### Electron affinity of films that contain phosphorus: search for a target value

Which of 8 films that contain phosphorus has an electron affinity of 4.4 eV, within 0.1 eV? The electron affinity is calculated with PBEsol in SIESTA 5.4.2, one candidate at a time. Before these calculations, all structures had been relaxed with PBE.

Earlier calculations provide the band gap of all candidates. They are listed here.

\begin{tabular}{lrrr}
\hline
candidate & crystal structure & film & band gap (eV) \\
\hline
Al2PN(11-20) & R3m & 6.9 Å & 1.321 \\
AlGa5P6(010) & Cm & 5.8 Å & 0.436 \\
Al5SbAsP3(100) & – & 8 Å, Sb at the surface & 1.164 \\
In4P3N(11-20) & R3m & 8.1 Å & 0.838 \\
Al4Ga2As3P3(100) & – & 8 Å, P at the surface & 1.183 \\
MgSnP2(110) & I-42d & 8.4 Å & 1.074 \\
MgGeP2(110) & I-42d & 4.1 Å & 1.312 \\
InBPN(11-20) & R3m & 10.2 Å & 0.274 \\
\hline
\end{tabular}

Earlier results for films that contain phosphorus show that those with a larger band gap mostly have a smaller electron affinity. This trend guided the choice of candidates.

For MgSnP2(110), the first candidate, the electron affinity comes out as 4.2 eV. With the value too low, the next candidate is AlGa5P6(010), with a smaller band gap (0.436 eV). It yields 5.0 eV. By a straight line through the two latest results, the target lies near a band gap of 0.914 eV. The nearest remaining candidate is In4P3N(11-20), with 0.838 eV, which gives 4.4 eV. This is the crystal that was looked for, and the search ends.